On the biaxial strain in the (0001) plane required for a given mean nearest-neighbour distance of Al2O3 (R-3c)

The question is at which biaxial strain in the (0001) plane the mean nearest-neighbour distance of Al2O3 (R-3c) reaches 1.860 Å, within 0.001 Å. I approached it with PBEsol calculations in GPAW 26.7.0. The available settings are limited to -2.25, -1.5, -0.75 and 0 %, so the answer has to be taken from among these.

At -2.25 %, the calculation gives 1.845 Å.

At this point the result is too low. It is known that stretching a crystal usually moves its atoms apart, so the search moves to -1.5 %. This gives 1.852 Å.

Drawing a straight line through the two most recent points puts the target near -0.64 %, so the next run is at -0.75 %, the closest setting available, and it yields 1.860 Å.

This lies within the tolerance, so the search ends here.